For ZrTiPb2O6 (R3m), the task is to find the biaxial strain in the (0001) plane at which the effective electron mass comes to 1.47 mₑ, give or take 0.01 mₑ. The runs were done with r2SCAN in the unnamed code. Keep in mind that we can only run the calculations at -1, -0.5, 0, +0.5 and +1 %, so the answer has to be one of those settings.

Starting at 0 %, the value is 1.44 mₑ.

Too low so far. To see which way the value moves, a second run was made at -0.5 %, with the result 1.38 mₑ.

The value moved away from the target, so I went the other way, to +1 %, which gives 1.59 mₑ.

Between 0 % and +1 % lies the target, and +0.5 % lies between them as well. At +0.5 % the value is 1.51 mₑ.

The search ends without a match. The target of 1.47 mₑ falls between the results for the neighbouring settings 0 % and +0.5 %, and both miss it by more than the tolerance. 0 % comes closest, with 1.44 mₑ. Interpolating linearly, the target would be reached at roughly +0.21 %.